Problem: find the biaxial strain in the (001) plane at which the mean nearest-neighbour distance of Fe5SiB2 (I4/mcm) reaches 2.0947 Å within 0.0009 Å. The mean nearest-neighbour distance is calculated with PBE in VASP. The set of permitted settings is restricted to -2.4, -1.6, -0.8 and 0 %.

Run 1: at 0 %, result 2.1009 Å.

The setting −1.6 % is chosen next, since the value so far is too high and stretching a crystal usually moves its atoms apart. The calculation at −1.6 % gives 2.0880 Å.

A straight line through the last two runs reaches the target at about −0.77 %. The nearest available setting is −0.8 %, which gives 2.0942 Å.

With this result the target of 2.0947 Å is reached within the tolerance, and the search stops.